Among 15 crystals that contain yttrium, a crystal is sought whose volume per atom equals 10.3 Å³ to within 0.6 Å³. Candidates are calculated one after the other with LDA in VASP 6.6.1. Prior to the search, the mean atomic mass of each candidate is known. These values are given below.

| candidate | structure | mean atomic mass (u) |
|---|---|---|
| LuYGaN3 | P3m1 | 62.60 |
| Y3Ga2In3N8 | Cm | 53.92 |
| Y2Pt2O7 | Fd-3m | 61.82 |
| YScAl2O6 | P-3m1 | 28.38 |
| YAlO3 | R32 | 32.78 |
| YScAl2N4 | I-4m2 | 30.48 |
| YSc2AlN4 | P2/m | 32.73 |
| LuYO3 | P3m1 | 62.37 |
| YScAlN3 | P3m1 | 33.81 |
| LiY3Te2S3 | P-62m | 69.45 |
| YNbSiGeSe8 | I-4m2 | 76.19 |
| YGa5N6 | P3m1 | 43.46 |
| YSc3AlN5 | Cm | 32.08 |
| Y6ScInN8 | C2/m | 50.33 |
| YAuS2O8 | Amm2 | 39.83 |

Within crystals that contain yttrium, earlier results show a larger volume per atom mostly accompanying a higher mean atomic mass, which guides the selection.

The first crystal calculated is YNbSiGeSe8, with the result 24.7 Å³.

As the value exceeds the target, the next candidate is chosen with a lower mean atomic mass. This is YGa5N6 (43.46 u), which yields 12.0 Å³.

A straight line through the last two results puts the target at a mean atomic mass of about 39.08 u. YAuS2O8 comes nearest among those left, at 39.83 u. It gives 13.6 Å³.

The result for YAuS2O8 does not follow the rule of thumb, as it moved away from the target. The mean atomic mass is therefore not all that matters, and the search is continued. As the value exceeds the target, the next candidate is chosen with a lower mean atomic mass. This is YSc3AlN5 (32.08 u), which yields 11.1 Å³.

A straight line through the last two results puts the target at a mean atomic mass of about 29.60 u. Of the remaining candidates, YScAl2N4 comes nearest (30.48 u), and it gives 10.6 Å³.

The search is complete, since this crystal meets the target, 10.3 Å³.